# Search for a chosen formation energy among crystals that contain niobium

The search looks among 12 crystals that contain niobium for one with a formation energy of -1.74 eV/atom, within 0.05 eV/atom. Each candidate is calculated in turn with PET-MAD-S 1.6 in UPET. The following table shows the volume per atom for each candidate, taken from earlier calculations.

| candidate | structure | volume per atom (Å³) |
|---|---|---|
| NbAl10W | P312 | 15.5 |
| Hf2TiNbN4 | I-4m2 | 11.0 |
| NbPd2 | Immm | 15.6 |
| TiNbMo2 | Heusler | 16.5 |
| NbW3 | Cmmm | 16.4 |
| TaNb3As2P2 | Cm | 16.7 |
| TaNbMo2 | P2/m | 16.8 |
| Nb2CN | P3m1 | 13.7 |
| ZrNbCN | R3m | 11.8 |
| NbPd | P4/nmm | 16.6 |
| TiNbAlC | P6_3mc | 14.1 |
| TaNbW2 | C2/m | 16.9 |

The search was guided by earlier results for crystals that contain niobium. In these, the formation energy is mostly higher where the volume per atom is larger.

1. The search begins with NbPd2, which gives -0.44 eV/atom.
2. The result is too high. The next crystal, Hf2TiNbN4, has a smaller volume per atom of 11.0 Å³. It yields -1.74 eV/atom.

This crystal is the one sought. The search needed two runs in total.